Search among 11 crystals of space group R-3m for a longitudinal speed of sound of 3.4 km/s, within 0.2 km/s. Each candidate is calculated separately with PBEsol, using VASP. For each candidate, the volume per atom is already available from previous calculations:

```
candidate   volume per atom (Å³)
GaInAs2                     20.6
Ca2AsBr                     27.4
Ta2Re3                      15.7
GaAlSb2                     23.2
Y2ScGaN4                    12.3
NaSbN2                      12.6
Y4HfTi3O14                  11.8
ScAl2GaN4                    9.3
NaSbO2                      14.2
K5ICl4                      32.7
YPt3B                       15.7
```

In earlier results for crystals of space group R-3m, the volume per atom and the longitudinal speed of sound mostly move in opposite directions: a larger volume per atom, a lower longitudinal speed of sound. This trend guides the search among the candidates.

First candidate: Ca2AsBr, with 4.2 km/s. The value is above the target. The next candidate, K5ICl4, has a larger volume per atom of 32.7 Å³ and yields 3.5 km/s. The result is within the tolerance, so this is the crystal that was looked for.